## Search among crystals that contain vanadium for a target elastic constant C33

Among 14 crystals that contain vanadium, one with an elastic constant C33 of 833.2 GPa is sought. The tolerance is 20.0 GPa. Calculations use PBEsol in the unnamed code and cover one candidate per run.

Input data: the formation energy of each candidate, from earlier calculations.

| candidate | formation energy (eV/atom) |
|---|---|
| TaVC2 (R3m) | 0.05 |
| VMoC2 (R3m) | 0.29 |
| VW3CN3 (P3m1) | -0.50 |
| VSiGe (I4mm) | -0.35 |
| ZrTiVN3 (P3m1) | -1.61 |
| NbVPC (R3m) | -0.66 |
| HfNbV2N4 (P3m1) | -1.32 |
| Ta3V2N5 (P-6m2) | -1.29 |
| VMoC (I-4m2) | -0.26 |
| Ta3VCN3 (P3m1) | -1.05 |
| VMoN2 (P312) | -0.93 |
| Zr2Ta2VN5 (P-6m2) | -1.34 |
| Nb2VCN2 (I4mm) | -0.94 |
| ZrTiVC2 (R3m) | -0.62 |

Guide for the search: earlier results for crystals that contain vanadium. In these, the elastic constant C33 is mostly lower where the formation energy is higher.

First, Ta3V2N5 is tried. Its elastic constant C33 is 874.0 GPa. The value lies above the target. So the next candidate should have a higher formation energy. Nb2VCN2 is chosen, at -0.94 eV/atom. Its result is 686.7 GPa. The value lies below the target. So the next candidate should have a lower formation energy. Ta3VCN3 is chosen, at -1.05 eV/atom. Its result is 834.4 GPa. Ta3VCN3 gives 834.4 GPa. This is close enough to 833.2 GPa. In total, three runs were made.